In this protocol the minimum direct gap of 12 crystals that contain lutetium is calculated one crystal after the other with SCAN in VASP until one of them reaches 2.76 eV within 0.10 eV. As a preliminary step, the crystal structures had been relaxed with PBEsol, and these structures were then used unchanged.

Already available for every candidate is the mean atomic mass, listed in the following table.

```
candidate          mean atomic mass (u)
LuNbPb2O6 (Fm-3m)                 77.83
LaLuAl2O6 (I-42m)                 46.38
Lu2Si2O7 (C2/m)                   47.10
Lu2AsPO8 (I-4m2)                  48.65
LaLuO3 (R-3c)                     72.38
Lu2MgO4 (I4/mmm)                  62.61
LuTlTe2 (R-3m)                   158.64
LuAlGa2O6 (Cm)                    43.74
LuBO3 (R-3c)                      46.76
Lu2ScInN4 (I-4m2)                 70.72
LuTaO4 (Pc)                       69.99
LuGa2InO6 (R3)                    52.52
```

Earlier results for crystals that contain lutetium show that those with a higher mean atomic mass mostly have a smaller minimum direct gap, and this guides the choice of the next candidate. The search starts with Lu2Si2O7, whose minimum direct gap is calculated to be 5.19 eV. Since the result lies above the target, we turn to a crystal with a higher mean atomic mass, namely LuNbPb2O6 at 77.83 u. It gives 2.71 eV. Since the value falls inside the tolerance, the search ends here with this crystal as the one sought.